At which biaxial strain in its plane does the band gap of GeTe (single layer) reach 0.88 eV, within 0.02 eV? WC calculations in Quantum ESPRESSO answer this. Only -1, 0, +1 and +2 % are available as settings for the runs.

At 0 %, the first result is 0.60 eV. The value is too low, and with only one run the direction is open, so a second run is made at +2 %. Result: 0.88 eV. The result is close enough to 0.88 eV, and the search ends here.